# Search over biaxial strain in the (001) plane for the density of GeO2 (rutile)

GeO2 (rutile), density. Want 6.02 g/cm³, within 0.03 g/cm³. Will scan biaxial strain in the (001) plane. PET-OMAD-S calculations in UPET. The available settings are -3, -1.5, 0, +1.5 and +3 %. Nothing in between can be run.

First run at -3 %: 6.40 g/cm³.

So far the value is too high. We know that stretching a crystal usually lowers its density. That points to -1.5 %, which gives 6.28 g/cm³.

A line through the last two points hits the target near +1.8 %. Closest option is +1.5 %. Got 6.02 g/cm³.

That is within the tolerance. We stop here.

Here are the runs in the order they were done.

| strain (%) | density (g/cm³) |
|---|---|
| -3 | 6.40 |
| -1.5 | 6.28 |
| 1.5 | 6.02 |